Dependence of the maximum zone-centre phonon frequency without LO shift of GaInN2 (P3m1) on biaxial strain in the (10-10) plane

At which biaxial strain in the (10-10) plane does the maximum zone-centre phonon frequency without LO shift of GaInN2 (P3m1) come to 656.3 cm⁻¹, within a tolerance of 2.0 cm⁻¹? This is established through calculations with PBEsol using VASP. For this purpose, computations are limited to the values -1, 0, +1 and +2 %.

The search begins at 0 %, where the result is 645.7 cm⁻¹. The result lies below the target. Since one run alone does not show which way to go, a further calculation follows at -1 %. It yields 657.7 cm⁻¹. The result is therefore close enough to the target of 656.3 cm⁻¹, and the search ends after two runs. Interpolating between the calculated points, the target of exactly 656.3 cm⁻¹ would be reached at approximately -0.88 %.